Biaxial strain in the (001) plane needed for a given minimum direct gap in TaNbO5 (Cm)

At what biaxial strain in the (001) plane is the minimum direct gap of TaNbO5 (Cm) equal to 3.027 eV, within 0.006 eV? PBE calculations in CP2K 2026.2 give the answer. Runs are possible only at the following settings: -2.25, -1.5, -0.75 and 0 %.

The search starts at 0 %, with a result of 2.932 eV. Starting at the extreme setting left a value that is too low. Every remaining setting lies on one side. The next run uses -0.75 % and gives 2.994 eV. A linear estimate from the last two runs puts the target near -1.15 %. The closest setting, -1.5 %, gives 3.024 eV. This meets the target of 3.027 eV within the tolerance, and the search ends after three runs.